The question is which of 13 crystals that contain oxygen has an effective electron mass of 0.215 mₑ, within 0.040 mₑ. The effective electron mass is calculated with TPSS in VASP 6.6.1, one candidate at a time. These values rest on structures relaxed with PBE. Previous calculations provide the minimum direct gap for all candidates, as follows:

```json
[
  {"candidate": "ZrHf3O8 (P-4m2)", "minimum direct gap (eV)": 4.5},
  {"candidate": "KLaZr2O6 (Pmma)", "minimum direct gap (eV)": 3.6},
  {"candidate": "CsInSO (Pmm2)", "minimum direct gap (eV)": 0.7},
  {"candidate": "MgGeO3 (C2/c)", "minimum direct gap (eV)": 2.6},
  {"candidate": "ScAl3O6 (P-3m1)", "minimum direct gap (eV)": 4.2},
  {"candidate": "La4Hf3O12 (R-3)", "minimum direct gap (eV)": 4.4},
  {"candidate": "Hf2AgSbO6 (R3)", "minimum direct gap (eV)": 3.0},
  {"candidate": "SrCaSn2O6 (P4/mmm)", "minimum direct gap (eV)": 1.4},
  {"candidate": "HfGeO4 (P-4m2)", "minimum direct gap (eV)": 1.1},
  {"candidate": "HfTiPb2O6 (P4/mmm)", "minimum direct gap (eV)": 1.7},
  {"candidate": "MoTe2O9 (Cmmm)", "minimum direct gap (eV)": 1.4},
  {"candidate": "AgSn2SbO6 (R3)", "minimum direct gap (eV)": 1.7},
  {"candidate": "TiO2 (P6_222)", "minimum direct gap (eV)": 3.5}
]
```

The choice of candidates rests on earlier results for crystals that contain oxygen: those with a larger minimum direct gap mostly have a larger effective electron mass.

The first candidate is MoTe2O9, with an effective electron mass of 0.356 mₑ. Since the value is too high, the next choice is HfGeO4, whose minimum direct gap is smaller at 1.1 eV. The result is 0.235 mₑ. This is the crystal in question. The search is finished after two runs.